# Which share of Na replaced by Li gives the wanted refractive index for NaNO2 (Imm2)

The question was which share of Na replaced by Li brings the refractive index of NaNO2 (Imm2) to 1.61, give or take 0.01. I answered it with PBEsol runs in VASP. Keep in mind that the settings are limited to 0, 33.3, 66.7 and 100 %.

I began with a run at 0 %. It came out at 1.51. The first run used a setting at one end of the range, and its value was too low. So only settings on one side are left. Next I tried 33.3 %. It gives 1.56.

A straight line through the last two runs reaches the target at about 67 %. The nearest available setting is 66.7 %. It gave 1.61. This lies within the tolerance of the target. The search took three runs.